Using LDA in SIESTA, we searched for the pressure that brings the mean nearest-neighbour distance of MgAg (CsCl type) to 2.779 Å, with a tolerance of 0.004 Å. Only the settings 0, 2.5, 5 and 10 GPa were available for runs, and no values between them have been computed.

Our starting point was 0 GPa, where the calculation gave 2.806 Å.
Since pressure usually brings the atoms closer together, and the value found so far was too high, the search shifted to 5 GPa, where the result was 2.757 Å.
Following a straight line through the previous two results, we expected to meet the target at about 2.8 GPa. The closest available setting, 2.5 GPa, gave 2.780 Å.
The result matches the target of 2.779 Å within the tolerance, and with three runs made the search was finished.